Finding the biaxial strain in the (10-10) plane that gives La2O3 (P-3m1) a chosen density

For La2O3 (P-3m1), a density of 6.635 g/cm³ is targeted, with a tolerance of 0.007 g/cm³. The biaxial strain in the (10-10) plane is varied, and each setting is calculated with PBEsol in SIESTA 5.4.2. The available runs cover the settings -0.75, 0, +0.75 and +1.5 %. No other setting can be run.

The first run, at +0.75 %, gives 6.684 g/cm³. It is known that stretching a crystal usually lowers its density. With the current value too high, this fixes the side on which the next setting lies. The run at +1.5 % gave 6.635 g/cm³. The result meets the target of 6.635 g/cm³ within the tolerance. No further run is needed, and the search ends after two runs.